The question was which of 10 crystals of four elements had a shear modulus of 82 GPa, within 4 GPa. The shear modulus was calculated with BEEF-vdW in VASP, one candidate at a time.

Values of the formation energy, known for each candidate from earlier work, are given in the table below.

| candidate | structure | formation energy (eV/atom) |
|---|---|---|
| Sr2NbAlO6 | Fm-3m | −3.09 |
| CaBiAsO6 | P312 | −1.57 |
| Ca2NbAlO6 | Fm-3m | −3.04 |
| MgZn3C4N8 | R-3m | −0.19 |
| Mg2Al2Te2S3 | P-3m1 | −1.04 |
| InTlAg2S4 | I-4 | −0.32 |
| TiZn2GeO6 | R3 | −1.95 |
| Ca6SiGeO2 | P4/mmm | −1.55 |
| Mg2AlAgSe4 | I-42m | −0.96 |
| Ti4PdPt3Ge4 | P-43m | −0.71 |

The selection was guided by earlier results for crystals of four elements, in which the shear modulus was mostly lower where the formation energy was higher.

1. The first candidate was Ti4PdPt3Ge4, whose shear modulus came out at 51 GPa.
2. This was too low, so a crystal with a lower formation energy was taken next: Ca6SiGeO2, whose formation energy was −1.55 eV/atom. It gave 49 GPa.
3. Against expectation, the result for Ca6SiGeO2 lay further from the target, showing that the formation energy was not all that counted. Further candidates followed. As the value was below the target, Ca2NbAlO6 was calculated next, having a lower formation energy, −3.04 eV/atom. It gave 102 GPa.
4. Too high a value led to TiZn2GeO6, whose formation energy of −1.95 eV/atom was higher. The calculation gave 83 GPa.

This result met the target of 82 GPa within the tolerance, so the crystal sought had been identified after four runs.